Solution: a crystal among crystals of four elements with a set bulk modulus

Problem: find a crystal among 9 crystals of four elements with a bulk modulus of 165.90 GPa, within 5.00 GPa. Method: calculate the bulk modulus with PBE in VASP, candidate by candidate. The formation energy of the candidates, from earlier calculations, is as follows.

| candidate | formation energy (eV/atom) |
|---|---|
| BaZn2TeC (P3m1) | −0.04 |
| Mg2ZrTiO6 (P4/mmm) | −2.50 |
| Hf2SiGeO8 (Cmmm) | −2.72 |
| Mg2C2S3O3 (C2) | −1.09 |
| LiGaAsI (R3m) | −0.68 |
| Zn4HgTeSe4 (Imm2) | −0.54 |
| Ti4Co4Sb3As (P-43m) | −0.68 |
| BaSrZr2O6 (Pmm2) | −3.29 |
| Ba2HfTiO6 (Fm-3m) | −3.26 |

Earlier results for crystals of four elements show that those with a higher formation energy mostly have a lower bulk modulus. This guides the choice.

The search starts with Hf2SiGeO8, which gives 223.47 GPa. Since the value is too high, we choose Mg2C2S3O3, whose formation energy is higher, at −1.09 eV/atom. Its result is 35.07 GPa. A straight line through the last two results puts the target at a formation energy of about −2.22 eV/atom. Among the remaining candidates, Mg2ZrTiO6 comes nearest, with −2.50 eV/atom, and gives 167.24 GPa. No further crystals need to be checked, since this one is within the tolerance of the target.